This entry searches 12 point defects in crystals that contain tantalum for a change in volume per atom of -0.526 % within 0.100 %, calculating one candidate at a time by rVV10 in the unnamed code.

From earlier calculations, the candidates have the distances to the site's neighbours shown here.

| candidate | crystal structure | defect | mean distance to neighbours (Å) |
|---|---|---|---|
| TaSe2 | P-6m2 | Cl-doped, cell of 36 atoms | 2.599 |
| TaS2 | P6_3/mmc | O-doped, cell of 24 atoms | 2.100 |
| TaMoTeSe3 | P3m1 | Nb-doped, cell of 24 atoms | 2.708 |
| Hf2TaSnS8 | P3m1 | La-doped, cell of 48 atoms | 2.775 |
| Ta2W2Te3Se2S3 | P3m1 | 12.5% Bi | 2.963 |
| TaMnTe2Se2 | P-6m2 | Ni-doped, cell of 24 atoms | 2.654 |
| TaMo4Se10 | P1 | V-doped, cell of 30 atoms | 2.532 |
| Hf3TaTeSe7 | P3m1 | Re-doped, cell of 48 atoms | 2.669 |
| Ta2Sn3Se10 | C2/m | Bi-doped, cell of 30 atoms | 2.918 |
| Ta2MoTe2Se4 | P3m1 | Cl-doped, cell of 36 atoms | 2.508 |
| TaSn2Se4S2 | P3m1 | N-doped, cell of 36 atoms | 2.056 |
| TaNbPdSe6 | Cm | P-doped, cell of 45 atoms | 2.544 |

For point defects in crystals that contain tantalum, earlier results show that a larger change in volume per atom mostly comes with a larger distance to the site's neighbours. This guides my choice among the candidates.

1. The first candidate is O-doped TaS2, and its change in volume per atom comes out as -1.463 %.
2. Since the result lies below the target, I choose a candidate with a larger distance to the site's neighbours. It is Cl-doped Ta2MoTe2Se4 (2.508 Å), and the result is -1.944 %.
3. This goes against the rule: Cl-doped Ta2MoTe2Se4 lies further from the target than before. So distance to the site's neighbours alone does not settle the matter, and I continue. To bring the value up I take La-doped Hf2TaSnS8, whose distance to the site's neighbours of 2.775 Å is larger. It yields 1.669 %.
4. A straight line through the last two results puts the target at a distance to the site's neighbours of about 2.613 Å. Of the candidates left, Cl-doped TaSe2 comes nearest with 2.599 Å, and it gives -0.477 %.

This crystal fits -0.526 %, and it ends the search after four runs.